For NiSe (NiAs type), where does the density hit 7.884 g/cm³, to within 0.010 g/cm³, as we vary the biaxial strain in the (11-20) plane? We find out with LDA in VASP. Now, runs can be done at -2, -1, 0, +1 and +2 %, but not at any other setting.

First we try 0 %. That gives 7.952 g/cm³. What we have so far is too high. Physics helps here: stretching a crystal usually lowers its density. Following that, the next setting is +2 %, and it gives 7.829 g/cm³. Following a straight line through the last two results lands us near +1.1 %. Running at the closest setting, +1 %, we get 7.890 g/cm³. This lands close enough to 7.884 g/cm³, so we are done after three runs.